The task: find the biaxial strain in the (001) plane at which GaAl3N4 (Cm) has a mean nearest-neighbour distance of 1.8851 Å, to within 0.0007 Å. Each run is a PET-OMAD-S calculation in UPET. The choice is limited to -1.5, -1, -0.5 and 0 %, the only settings at which runs can be made.

The first run, at 0 %, gives 1.8986 Å. The current value is too high. Since stretching a crystal usually moves its atoms apart, we choose -0.5 %, and the result is 1.8945 Å.

Draw a straight line through the last two results: it hits the target near -1.65 %. The nearest setting we can use is -1.5 %, and it gives 1.8856 Å. This is within the tolerance, so the search stops here.

The runs described above appear below in the same order as they were made.

```
strain (%)  mean nearest-neighbour distance (Å)
0                                        1.8986
-0.5                                     1.8945
-1.5                                     1.8856
```